## Pressure needed for a given lattice parameter a in Co3NiSi8 (R-3m)

We look for the pressure that brings the lattice parameter a of Co3NiSi8 (R-3m) to 3.7493 Å, within 0.0060 Å, using PBE calculations in VASP. The accessible settings are limited to 0, 5, 10 and 20 GPa.

Starting at 10 GPa, the result is 3.7299 Å. 0 GPa is chosen next, because the value is too low and pressure usually shortens the lattice parameters. It gives 3.7940 Å.

A linear estimate from the last two runs gives about 7.0 GPa. The next run uses the nearest setting, 5 GPa, and gives 3.7600 Å. Result: no setting qualifies. The neighbours 5 GPa and 10 GPa bracket 3.7493 Å without reaching the tolerance. 5 GPa is nearer, with 3.7600 Å. On a straight line between them, 3.7493 Å is reached at about 6.8 GPa.